What biaxial strain in the (100) plane puts the density of Sr2CdFeO4 (I4/mmm) at 6.072 g/cm³? Within 0.010 g/cm³ is good enough. We try settings one by one with PBEsol in Quantum ESPRESSO 7.5. The choices are -2.4, -1.6, -0.8 and 0 %. Those are the only settings we can run.

The first run is at 0 %, and it gives 5.991 g/cm³. So far the value is too low. We know that stretching a crystal usually lowers its density. So the next setting is −1.6 %. It gives 6.142 g/cm³.

Put a straight line through those two points. The target sits at roughly −0.86 %. We run −0.8 %, the nearest setting, and get 6.066 g/cm³. This one is within the tolerance. So we are finished. It took three runs.